The target is a minimum direct gap of 1.5 eV, within 0.2 eV, among 9 crystals of space group Cm that contain germanium. Each candidate's minimum direct gap is calculated in turn with HSE06 in VASP 6.6.1. The structures used here were relaxed beforehand with PBE. The candidates and their known mean atomic masses are as follows.

\begin{tabular}{lr}
\hline
candidate & mean atomic mass (u) \\
\hline
Si2Ge3Sn5 & 87 \\
Ge5Te4S & 91 \\
Sc2SiGeO7 & 28 \\
Y2SiGeO7 & 36 \\
Si3Ge2 & 46 \\
Al2SiGeO7 & 24 \\
La2SiGeO7 & 45 \\
ZrHf2GeO8 & 54 \\
Ge3TeSeS & 76 \\
\hline
\end{tabular}

In earlier results for crystals of space group Cm that contain germanium, the minimum direct gap was mostly smaller where the mean atomic mass was higher. I took this as the guide for the search.

1. The search begins with Ge5Te4S, whose minimum direct gap is 1.0 eV.
2. Since the value is too low, the next choice is Ge3TeSeS, whose mean atomic mass is lower at 76 u. The result is 1.0 eV.
3. The result is below the target, so I took Si3Ge2, with a lower mean atomic mass of 46 u. It gives 1.5 eV.

That meets the target of 1.5 eV, and the search stops after three runs.